We searched 12 sheets that contain hafnium for one with a band gap of 0.8 eV, within 0.1 eV, computing the band gap of each candidate in turn with LDA in Quantum ESPRESSO 7.5.

Earlier calculations give the mean nearest-neighbour distance of each candidate, listed below.

```
candidate           form  mean nearest-neighbour distance (Å)
ZrHfSe10    single layer                                2.533
ZrHfI2N2    single layer                                2.427
ZrHfN2Cl2   single layer                                2.299
Hf2ReSe3S3  single layer                                2.442
Hf2Se3S     single layer                                2.588
Hf4Se5S3    single layer                                2.563
HfSnSe2S2   single layer                                2.578
ZrHfS6      single layer                                2.324
HfTe2       single layer                                2.840
HfS2        single layer                                2.505
HfSe2       single layer                                2.641
HfO2            2 layers                                2.078
```

In earlier results for sheets that contain hafnium, the band gap was mostly smaller where the mean nearest-neighbour distance was larger. The search uses this as a guide.

Starting with Hf2ReSe3S3, we obtain 0.0 eV.

The value is below the target, and the next candidate therefore has a smaller mean nearest-neighbour distance. For ZrHfN2Cl2, with 2.299 Å, the result is 2.1 eV.

The last two results, taken on a straight line, call for a mean nearest-neighbour distance near 2.388 Å, and the best match remaining, ZrHfI2N2 with 2.427 Å, gives 0.7 eV.

That is close enough to the target, 0.8 eV, and the search ends with this crystal after three runs.